### Tuning TiSi (Pnma) to a target density by way of the strain along [100] under uniaxial stress

This search looks for the strain along [100] under uniaxial stress that brings the density of TiSi (Pnma) to 4.29 g/cm³, within 0.01 g/cm³, using PBEsol in VASP 6.6.1. Calculations are available at -1.5, 0, +1.5 and +3 % and at no other settings.

First run at 0 % gives 4.35 g/cm³.

Next run: +3 %, chosen because the value is too high and stretching a crystal usually lowers its density. It gives 4.29 g/cm³. Target reached within the tolerance after two runs, so no further runs are needed.